Among 11 crystals of four elements, one with a band gap of 1.3 eV is sought, within 0.1 eV. The band gap comes from LDA runs in GPAW, one candidate after the other. All geometries come from an earlier relaxation with HSE06. Each candidate's mean atomic mass, known beforehand, is given below.

```
candidate    structure  mean atomic mass (u)
MgGa2SiAs4       I-42m                    61
Mg5TeSe2S2          Cm                    47
MgZnPbSe3         P3m1                    89
Ba2ZrTiO6       P4/mmm                    51
ScInAu2S4       P222_1                    85
In2CdSiO6          R-3                    47
SrAlGaSe4       P4/nbm                    71
Ga2Cu2Te3S          C2                    85
Zn2AlAgSe4       I-42m                    73
CuCSN           P6_3mc                    30
AlGa3In6P10         C2                    62
```

In earlier results for crystals of four elements, mean atomic mass and band gap mostly move in opposite directions. A candidate with a higher mean atomic mass is therefore expected to have a smaller band gap. The first candidate is MgZnPbSe3, with a band gap of 1.1 eV. The result falls short of the target, so a crystal with a lower mean atomic mass follows. ScInAu2S4, with 85 u, gives 1.2 eV. This crystal meets the target of 1.3 eV, and the search ends after two runs.